The target is an in-plane stress of -1.3 GPa for ZrMoO5 (Pm), within 0.3 GPa, and the setting to be found is the biaxial strain in the (010) plane. All runs use PBE in VASP. The available settings are limited to -1, -0.5, +0.5 and +1 %, and no runs are possible between or beyond them.

At +1 %, the first calculation gives 2.6 GPa.
The value so far is too high. Since more stretching needs more tensile stress, the next run moves to +0.5 %, which gives 1.4 GPa.
A linear estimate from the last two runs puts the target at about -0.62 %. We run the nearest available setting, -0.5 %, and get -1.5 GPa.
With this result inside the tolerance, the search for -1.3 GPa is complete after three runs.